At which biaxial strain in its plane does the effective hole mass of ScSbTe2Se (single layer) reach 0.562 mₑ, within 0.010 mₑ? Calculations with GLLB-SC in GPAW 26.7.0 answer this question. Structural relaxation preceded the calculations and was done with r2SCAN. Calculations can only be run at 0, +1, +2 and +4 %.

A first run at +2 % results in 0.271 mₑ. The result falls short of the target. To find which way to move, a second run is made at +1 %, with 0.267 mₑ. At +4 %, on the opposite side, the result is 0.557 mₑ. That is close enough to 0.562 mₑ, so the search stops after three runs.